At which biaxial strain in its plane does the band gap of ZnCl2 (single layer) come to 4.52 eV, give or take 0.01 eV? We answer this with PBE runs in VASP. The available settings are limited to -2, -1, 0, +1 and +2 %, and the answer must be sought among these.

Starting point 0 %, result 4.47 eV. That falls short, but one run isn't enough to pick a direction. At -2 % we get 4.57 eV. Going by a linear estimate, about -1.0 %. The nearest setting is -1 %, giving 4.52 eV. That matches 4.52 eV within the tolerance. Search finished.